At what strain along [11-20] under uniaxial stress does the volume per atom of NiCO3 (R-3c) reach 8.81 Å³, to within 0.01 Å³? This is answered with a series of PBEsol calculations in VASP 6.6.1. The workflow supports runs at the following settings only: -1, 0, +1 and +2 %.

We start at 0 %, which gives 8.75 Å³. Because stretching a crystal usually gives it more volume and the current value is too low, the workflow selects +1 % as the next setting. It returns 8.78 Å³. The last two runs, joined by a straight line, point to about +2.0 %. Running at the nearest available setting, +2 %, gives 8.81 Å³. As this falls within the tolerance, the search is complete after three runs.